Which biaxial strain in the (001) plane brings the mean nearest-neighbour distance of NbSF2 (P4/mmm) to 2.0715 Å? We accept results within 0.0030 Å. Each run is done with SIESTA at the revPBE level. The list of possible settings is fixed: -4.5, -3, -1.5 and 0 %. Runs at other settings are not possible.

We start at -1.5 %. The result is 2.1152 Å. The search stands at a value that is too high. It is known that stretching a crystal usually moves its atoms apart. Following that, the next setting is -3 %. It gives 2.0931 Å. Drawing a straight line through the last two results gives about -4.5 %. The next run is at -4.5 %, the nearest option. The result is 2.0711 Å. The result falls within the tolerance. The search is done, with three runs in total.